This search targets a volume per atom of 15.43 Å³ (within 0.02 Å³) for EuCo2Si2 (I4/mmm), varying the biaxial strain in the (001) plane. All runs use MACE-MPA-0 in MACE 0.3.16. Runs can be performed at -3, -2, -1 and 0 %, but not at any intermediate setting.

Starting at −3 %, we obtain 15.32 Å³.

Given that stretching a crystal usually gives it more volume, we step from a result that is too low to −1 %. There we find 15.50 Å³.

A straight line through the last two runs reaches the target at about −1.8 %. The nearest available setting, −2 %, gives 15.39 Å³.

Between the neighbouring settings −2 % and −1 % the result passes through 15.43 Å³, yet neither run falls within the tolerance. Of the two, −2 % is closer, giving 15.39 Å³. Interpolating linearly, we expect the target at roughly −1.6 %.

Below is a summary of every run so far, listed in the order they were done.

| strain (%) | volume per atom (Å³) |
|---|---|
| −3 | 15.32 |
| −1 | 15.50 |
| −2 | 15.39 |